Picking a crystal by maximum zone-centre phonon frequency without LO shift from crystals of four elements

Target: a maximum zone-centre phonon frequency without LO shift of 675.9 cm⁻¹ (tolerance 20.0 cm⁻¹) among 12 crystals of four elements. I run PET-OMat-S in UPET on one candidate after another.

I collect the mean nearest-neighbour distance of each candidate from earlier calculations in the table below.

```
candidate    structure  mean nearest-neighbour distance (Å)
Zn2Hg3Se2S3         Cm                                2.456
CuAgPdSn          Pmmm                                2.791
Al6Ni2PtRh3       P4mm                                2.562
YSc3In4N8         P3m1                                2.152
ZrTi2MoO8         C222                                2.001
Nb3Ru3CN5         P4mm                                2.124
NiCu2Ag3Sn2       Pmm2                                2.733
Fe2CoNi2Pt5       P4mm                                2.659
Co2NiIrAs2       P-62m                                2.362
TiAlWMo          F-43m                                2.732
Mg5TeSe2S2         R3m                                2.542
MgAu2SiS4       Pmn2_1                                2.242
```

In earlier results for crystals of four elements, mean nearest-neighbour distances and maximum zone-centre phonon frequencies without LO shift mostly move in opposite directions, a larger mean nearest-neighbour distance with a lower maximum zone-centre phonon frequency without LO shift. That guides which candidate I try.

Run 1 is Mg5TeSe2S2, giving 374.5 cm⁻¹.

The result is too low. Next is Nb3Ru3CN5, with a mean nearest-neighbour distance of 2.124 Å, which is smaller. It gives 666.6 cm⁻¹.

This is the crystal I was looking for, and the search ends after two runs.